Among 10 crystals that contain zirconium, we look for one whose band gap equals 4.58 eV to within 0.20 eV. The band gap is calculated with r2SCAN in VASP, one candidate after another. The crystal structures used here had been relaxed beforehand with PBE. For each candidate the mean atomic mass is already known, as the following table shows.

\begin{tabular}{lr}
\hline
candidate & mean atomic mass (u) \\
\hline
ZrHfO4 (I-4m2) & 55.6 \\
ZrSnPb2O6 (Amm2) & 72.0 \\
ZrTaAlC3 (Imm2) & 55.9 \\
Zr2SiGe (Pmmm) & 70.8 \\
Zr2CuSbO6 (P4/mmm) & 46.4 \\
ZrHf3Ni7Ge6 (R-3m) & 86.7 \\
Mg2ZrGeO6 (R3) & 30.8 \\
BaSrZrHfO6 (Pmmm) & 59.1 \\
Sr2ZrAs4C (C2/m) & 72.3 \\
Ca2ZrTiO6 (Pmm2) & 31.5 \\
\hline
\end{tabular}

Our choice is guided by earlier results for crystals that contain zirconium, in which a higher mean atomic mass mostly went along with a smaller band gap.

The first candidate is ZrHf3Ni7Ge6, and the calculation gives a band gap of 0.00 eV. As the last result is too low, we pick Zr2CuSbO6, whose mean atomic mass of 46.4 u is lower, and find 0.59 eV. Since the value is too low, the search turns to a lower mean atomic mass, choosing Mg2ZrGeO6 (30.8 u). It gives 4.70 eV. The result lies close enough to the target of 4.58 eV, and this crystal is therefore the one sought.